The task is to find a crystal with a minimum direct gap of 2.12 eV, within 0.08 eV, among 14 crystals that contain lead. Calculations run one by one with LDA in SIESTA 5.4.2. Earlier calculations give the mean nearest-neighbour distance for every candidate. These values are listed here.

```
candidate           mean nearest-neighbour distance (Å)
PbTe (P6_3/mmc)                                    3.12
HfTi2Pb3O9 (Cmmm)                                  2.09
ZnPbSeS (P3m1)                                     2.48
HgPbS2 (P3m1)                                      2.60
SnPb4TeSe4 (R3m)                                   3.04
Zn3Pb3Te5Se (P3m1)                                 2.76
SnPbO3 (P4mm)                                      2.13
ZnPbTe2 (P-4m2)                                    2.77
CaTi2PbO6 (P4/mmm)                                 2.07
Pb2TeS (Pm)                                        2.90
Pb2SeS (P4/nmm)                                    2.95
Pb3TeSe2 (C2/c)                                    3.05
Pb8Se7S (Pmmm)                                     3.01
Hg2PbTe2Se (Imm2)                                  2.79
```

Known trend for crystals that contain lead: as mean nearest-neighbour distance rises, minimum direct gap mostly falls. The choice of candidates follows this. SnPb4TeSe4 is calculated first. It gives 0.17 eV. The value is too low, so the search moves to a smaller mean nearest-neighbour distance. HfTi2Pb3O9 has 2.09 Å, and its result is 2.07 eV. The target was 2.12 eV. This crystal meets it. No further candidates are needed.